**Which of the crystals of 5 elements has the wanted formation energy**

Target: a formation energy of −2.4810 eV/atom, within 0.1000 eV/atom. Candidates: 12 crystals of 5 elements. Each is calculated in turn with MACE-MPA-0 in MACE 0.3.16. Known values of the mean nearest-neighbour distance, from earlier calculations:

| candidate | structure | mean nearest-neighbour distance (Å) |
|---|---|---|
| KLaTiRuO6 | P4/mmm | 2.1315 |
| Na2Li2Ta3NbO12 | R3 | 1.9921 |
| PdPt2RuSi2Ge2 | Pm | 2.4483 |
| Zn2Cd2Te2SeS | Pmm2 | 2.5621 |
| AlGa2InAs2P2 | Pm | 2.4450 |
| Cs2Y2Hg2Se3S3 | Cm | 2.7934 |
| CsCaHfNbO6 | F-43m | 2.2209 |
| Al4Ga4As3PN4 | R3m | 2.0654 |
| KScTaAlO6 | P4mm | 2.0487 |
| AlGaIn2As2P2 | Fmm2 | 2.4736 |
| Al3GaInAs3P2 | Cm | 2.4228 |
| YTaNbInO8 | P2 | 1.9853 |

Among crystals of 5 elements, a larger mean nearest-neighbour distance has mostly gone with a higher formation energy in earlier results. The choice follows this trend.

The first candidate is PdPt2RuSi2Ge2, with a formation energy of −0.5567 eV/atom. Too high. Next comes KScTaAlO6, with a smaller mean nearest-neighbour distance of 2.0487 Å. Result: −2.8945 eV/atom. Linear estimate: a mean nearest-neighbour distance of about 2.1194 Å. Nearest remaining candidate: KLaTiRuO6, at 2.1315 Å. Result: −2.5162 eV/atom. The result lies within the tolerance, so this is the crystal being sought.